Adjustment of the biaxial strain in the (0001) plane for a chosen minimum direct gap of WMoSe2S2 (P3m1)

At what biaxial strain in the (0001) plane does the minimum direct gap of WMoSe2S2 (P3m1) come to 2.07 eV, within 0.01 eV? Calculations with HSE06@PBE in GPAW 26.7.0 provide the answer. The crystal structures were relaxed beforehand with a different method, PBE+D3(BJ). I could run the calculations only at the following settings: -1, -0.5, 0, +0.5 and +1 %.

A first run at 0 % resulted in 2.13 eV.

The result lay above the target, and with only one run the direction was unclear. A run at +0.5 % gave 2.07 eV. This falls within the tolerance, and the search was complete.